Crystals of two elements: which one has the wanted shear modulus

This search covers 11 crystals of two elements. The goal is a shear modulus of 165.1 GPa, within 4.0 GPa. Each candidate is calculated in turn with PET-MAD-S 1.6 in UPET. Earlier calculations give the mean nearest-neighbour distance for every candidate. They are listed here.

| candidate | structure | mean nearest-neighbour distance (Å) |
|---|---|---|
| Ge3C | C2/m | 2.017 |
| SiO2 | I4_1/amd | 1.755 |
| NbW4 | C2/m | 2.741 |
| NbAl3 | I4/mmm | 2.714 |
| PbTe | rock salt | 3.276 |
| TiAl | P4/mmm | 2.805 |
| SiSn | CsCl type | 3.001 |
| ThSc3 | Cu3Au type | 3.355 |
| InAg7 | Fm-3m | 2.940 |
| HfC | P6_3/mmc | 2.223 |
| NaIn2 | P6_3/mmc | 3.026 |

The choice of candidate relies on earlier results for crystals of two elements. In those results, the shear modulus is mostly lower where the mean nearest-neighbour distance is larger. First, NbW4 is calculated. It gives 107.4 GPa. The value is too low. The next crystal, HfC, has a smaller mean nearest-neighbour distance of 2.223 Å. The result is 107.3 GPa. HfC did not follow the tendency. Its result is further from the target. The mean nearest-neighbour distance is not the whole story, and the search goes on. We are below the target and move to a smaller mean nearest-neighbour distance: SiO2, at 1.755 Å, yields 165.5 GPa. This crystal meets the target. No further candidates were checked.